### A crystal with the wanted band gap among crystals of three elements

Task: among 8 crystals of three elements, locate one whose band gap lies within 0.20 eV of 5.72 eV. Each candidate gets its own LDA calculation in the unnamed code.

We already have the mean atomic mass of each candidate, listed here:

```
candidate               mean atomic mass (u)
BiVO4 (I4_1/amd)                       53.99
BaRh2As2 (I4/mmm)                      98.60
SrCu2Sb2 (P4/nmm)                      91.65
CdGeAs2 (chalcopyrite)                 83.72
ScOF (P2_1/c)                          26.65
BaCeO3 (R-3c)                          65.09
AlPO4 (I-4)                            20.33
LiNbO3 (P2_1/c)                        29.57
```

For crystals of three elements, earlier results link a higher mean atomic mass to a smaller band gap in most cases. That guides which candidate comes next. First candidate: CdGeAs2. Its band gap comes out at 0.11 eV. We need a higher value and turn to AlPO4, with a lower mean atomic mass of 20.33 u. It returns 5.72 eV. This crystal is the one the search looks for, so it stops here.